Which strain along [100] under uniaxial stress brings the density of BaAg2As2 (I4/mmm) to 7.242 g/cm³, within 0.006 g/cm³, can be answered with PBEsol calculations in GPAW 26.7.0, and that is what was done here. Only 0, +1.5, +3 and +4.5 % are available as settings for the runs.

Starting at 0 %, the calculation yields 7.374 g/cm³.

The value so far is too high, and since stretching a crystal usually lowers its density, the next setting to try is +3 %, which gives 7.288 g/cm³.

A linear estimate from the last two results points to roughly +4.6 %. Running at +4.5 %, the nearest setting to that, gives 7.245 g/cm³.

That falls within the tolerance, so no further runs are needed.